Target: volume per atom equal to 15.9 Å³ within 0.5 Å³, among 16 crystals that contain terbium. Method PBE, code VASP 6.6.1, one candidate per run. For guidance, the known mean atomic mass of every candidate is listed below.

```
candidate,mean atomic mass (u)
Tb2HoCo4Si4 (Immm),75.5
Tb2BiO2 (I4/mmm),111.8
TbNi4Pb6 (I-42m),148.8
Tb2ErFeP2 (Pnma),100.5
TbNi2B2 (C2/c),59.6
Tb2Ni3B6 (Cmmm),50.8
Tb2Mn12B7 (Pm),50.1
TbTmNiSb2 (P6_3mc),126.0
Tb2InFe2 (C2/c),108.9
Tb3Fe2Cu2Pb4 (C2/m),140.4
Tb3MnNiB6 (P6_3/m),59.6
TbMnSi2 (Pnma),67.5
Tb2YCo13C2 (P6/mmm),66.5
Tb4Mn5Co3 (P6_3/mmc),90.6
SmTbNi17 (R3m),68.8
TbTiFe11 (Imm2),63.2
```

In crystals that contain terbium, the mean atomic mass and volume per atom have mostly moved together in earlier results: a higher mean atomic mass, a larger volume per atom. That is used to pick the next candidate.

The calculated volume per atom of Tb2Ni3B6, the first candidate, is 10.6 Å³. Below target, so the next candidate has a higher mean atomic mass: Tb2ErFeP2 at 100.5 u. It gives 20.1 Å³. Linear estimate from the last two points: mean atomic mass about 78.5 u. Nearest candidate left: Tb2HoCo4Si4 at 75.5 u. Result: 15.8 Å³. That is close enough to 15.9 Å³ to be within the tolerance, so this crystal is the one sought.